Target: a volume per atom of 18.05 Å³ for Cu2TeSe (P-6m2), within 0.01 Å³. Setting to vary: strain along [0001] under uniaxial stress. Each value is calculated with LDA in SIESTA. Only -1.6, -0.8, 0, +0.8 and +1.6 % can be used as settings.

The search begins at +0.8 %, where the value is 18.13 Å³. We try -0.8 % next, because the value is too high and stretching a crystal usually gives it more volume. The run gives 18.05 Å³. Close enough. The search stops after two runs.